This search looked for the biaxial strain in the (0001) plane that brought the strain normal to the plane of Si2GeC (P3m1) to 3.6 %, within 0.3 %, using PET-OMAD-S calculations in UPET. Only -3, -1.5, +1.5 and +3 % were available as settings for the runs.

At +1.5 %, the first result was -1.1 %. At this point the result was too low. It is known that a crystal that is stretched in a plane usually gets thinner across it, so the search moved to -3 %. This gave 3.6 %. The result matched the target of 3.6 % within the tolerance, and no further runs were made.